Finding the share of S replaced by Se that gives MgS (rock salt) a chosen density

The question here is at which share of S replaced by Se the density of MgS (rock salt) reaches 2.59 g/cm³, within 0.07 g/cm³. We answer it with PBE calculations in Quantum ESPRESSO 7.5. The list of possible settings is short: 0, 50, 75 and 100 %. Nothing outside that list can be run.

A first run at 50 % gives 3.42 g/cm³. That is too high, and from one run we can't tell which way to go. So we try 75 % as well, which gives 3.77 g/cm³. That made things worse, which tells us to go the other way. At 0 % we get 2.62 g/cm³. That is within the tolerance of the target, so the search ends here.